**Which of the films that contain bismuth has the wanted ionisation energy**

The search covers 10 films that contain bismuth. Goal: an ionisation energy of 8.4 eV, within 0.2 eV. Each candidate is run separately with HSE06@PBE in GPAW. The crystal structures were relaxed beforehand with r2SCAN. Known from earlier calculations, the band gap values of the candidates are as follows.

```
candidate       crystal structure    film  band gap (eV)
NaBiS2(11-20)                R-3m  12.2 Å           2.37
CaZnBiF(100)               P4/nmm   8.4 Å           0.55
Na3BiO4(100)                I-42m  13.1 Å           2.35
NaBiF6(001)                 Fm-3m   4.3 Å           5.59
Li9Bi2Sb(001)                Immm  21.0 Å           1.10
BiPO4(001)                   Cmcm  10.8 Å           5.37
SrBi2O6(11-20)              P-31m   5.6 Å           2.47
BiSI(010)                    Pnma   8.3 Å           2.93
KBiS2(10-10)                 R-3m   7.2 Å           1.05
Bi2SeO2(101)               I4/mmm  11.1 Å           2.15
```

In earlier results on films that contain bismuth, band gaps and ionisation energies mostly rise together: a larger band gap, a higher ionisation energy. That guides the choice. Starting with BiSI(010) gives 6.6 eV. To bring the value up, the next candidate has a larger band gap: BiPO4(001) (5.37 eV). It returns 8.3 eV. This is the crystal that was looked for.